Lattice parameter a of AlBiS3 (R3c) as a function of pressure

The aim is the pressure at which AlBiS3 (R3c) has a lattice parameter a of 6.5736 Å, within 0.0020 Å. Runs with LDA in GPAW are used to find it. Runs are available only at 0, 0.5, 1 and 1.5 GPa.

The run at 0.5 GPa comes first and gives 6.5636 Å. So far the value was too low. The next setting, 0 GPa, lies on the side indicated by the fact that pressure usually shortens the lattice parameters. Its result was 6.5743 Å. The target is reached at 0 GPa, with 6.5743 Å. In total, two runs were needed. Interpolation between the results gives about 0.033 GPa for exactly 6.5736 Å.